# A target band gap among crystals that contain yttrium

There are 13 crystals that contain yttrium to choose from, and the target is a band gap of 3.5 eV, within 0.2 eV. Each candidate gets its own r2SCAN calculation in Quantum ESPRESSO. The structures themselves come from an earlier relaxation with PBEsol.

Each candidate comes with a known mean atomic mass, shown in the following table.

| candidate | mean atomic mass (u) |
|---|---|
| YNbO4 (P-4m2) | 41 |
| YAlO3 (R-3c) | 33 |
| YScSi2O7 (C2) | 27 |
| YZn (CsCl type) | 77 |
| YCl3 (P6_3/m) | 49 |
| YCoS3 (cubic perovskite) | 49 |
| LaYAl2O6 (I-42m) | 38 |
| Y2TaNbO8 (Pnc2) | 48 |
| Y2ScAlO6 (R3) | 35 |
| Y2PBr3 (P4/mmm) | 75 |
| YCo2Ir3 (Cmmm) | 131 |
| YCo2B2 (I4/mmm) | 46 |
| YFeCoB2 (I-4m2) | 45 |

Earlier results for crystals that contain yttrium show that those with a higher mean atomic mass mostly have a smaller band gap, which helps guide the choice.

To begin, YCoS3 is calculated. Its band gap is 0.0 eV. Below the target, then. Next in line is YScSi2O7, chosen for its lower mean atomic mass of 27 u, and it gives 5.5 eV. A linear estimate aims at a mean atomic mass of about 35 u, and Y2ScAlO6, at 35 u, is the nearest candidate remaining. It gives 5.3 eV. Above the target, then. Next in line is Y2TaNbO8, chosen for its higher mean atomic mass of 48 u, and it gives 3.4 eV. That matches the target of 3.5 eV, so this crystal is the one sought.